**Finding the biaxial strain in the (100) plane that gives BaCa2AsP (P4mm) its desired in-plane stress**

The aim here is to find the biaxial strain in the (100) plane at which BaCa2AsP (P4mm) attains an in-plane stress of -0.91 GPa, to within 0.09 GPa. The answer comes from calculations with PBE, run in CP2K. Within this study, a crystal can be computed at -1.6, -0.8, +0.8 and +1.6 % only.

An initial run is made at -0.8 %, and it gives -0.47 GPa. It is well established that more stretching needs more tensile stress. As the current result was too high, the setting -1.6 % was the sensible next choice, and it returned -0.97 GPa. That is close enough to the target of -0.91 GPa, so the search stops after two runs.